At what biaxial strain in the (0001) plane does VMo3N4 (P-3m1) reach a mean nearest-neighbour distance of 2.1190 Å, to within 0.0020 Å? Calculations with PBEsol in VASP answer this. We can run calculations at -1, 0, +1 and +2 % and at no other settings.

We start at 0 %, which gives 2.1225 Å. The value so far is too high. Since stretching a crystal usually moves its atoms apart, the next run moves to -1 %, which gives 2.1146 Å. The search ends without a match. -1 % and 0 % are adjacent settings whose results bracket 2.1190 Å, yet both fall outside the tolerance. 0 % comes closest, giving 2.1225 Å. Interpolating linearly between them puts the target at roughly -0.4 %.